We look for the pressure at which the band gap of LaAlO3 (R-3c) reaches 3.883 eV, within 0.005 eV, using WC in PySCF 2.15.1. Prior to these calculations, each structure was relaxed using PBEsol. Runs can only be done at 0, 2, 4 and 8 GPa.

The first run, at 4 GPa, gives 3.846 eV.

That is too low, and one run does not show which way to go, so a second run follows at 2 GPa. It gives 3.868 eV.

The linear estimate from the last two runs is about 0.6 GPa. At 0 GPa, the nearest setting available, the result is 3.892 eV.

Among the available settings, none meets 3.883 eV within the tolerance. The two neighbours 0 GPa and 2 GPa enclose it, with 0 GPa closest at 3.892 eV. Linear interpolation between their results gives about 0.7 GPa.

Each of the runs just described is listed below, in the order in which it was made.

```
pressure (GPa)  band gap (eV)
4                       3.846
2                       3.868
0                       3.892
```